The search covers 11 films with (010) faces, and ends when a candidate with an ionisation energy of 7.252 eV, within 0.090 eV, is found. Each HSE06@PBE calculation is done in GPAW. All structures used here had previously been relaxed with r2SCAN. The candidates and their band gap, taken from earlier calculations, are shown below.

| candidate | crystal structure | film | band gap (eV) |
|---|---|---|---|
| Al4AsP3(010) | Cm | 7.9 Å | 2.092 |
| MgZnO2(010) | Pmc2_1 | 16.8 Å | 3.471 |
| Al2InSb3(010) | Imm2 | 20.2 Å | 1.163 |
| SiO2(010) | Cc | 13.1 Å | 3.690 |
| MgZn2O3(010) | Imm2 | 4.8 Å | 3.561 |
| InI(010) | Cmcm | 18.6 Å | 1.921 |
| AlGa3P2N2(010) | Cm | 3.5 Å | 3.417 |
| Al3Ga3Sb2As4(010) | Cm | 18.8 Å | 1.166 |
| MgCd2S3(010) | Imm2 | 18.4 Å | 2.829 |
| Ga2InAs3(010) | Cmc2_1 | 3.5 Å | 2.325 |
| Al2In3As3P2(010) | Cm | 4.1 Å | 2.478 |

Candidates are picked using a trend seen in earlier results for films with (010) faces, where a larger band gap mostly goes with a higher ionisation energy.

The search starts with Al4AsP3(010), which gives 6.092 eV. This is too low, so a crystal with a larger band gap is tried next: AlGa3P2N2(010), whose band gap is 3.417 eV. It gives 6.417 eV. The value is below the target. The next candidate has a larger band gap: SiO2(010), at 3.690 eV, which gives 7.707 eV. A straight line through the last two results puts the target at a band gap of about 3.594 eV. Of the candidates left, MgZn2O3(010) comes nearest (3.561 eV), and it gives 7.275 eV. This crystal is therefore the one that was looked for, and no further candidates need checking.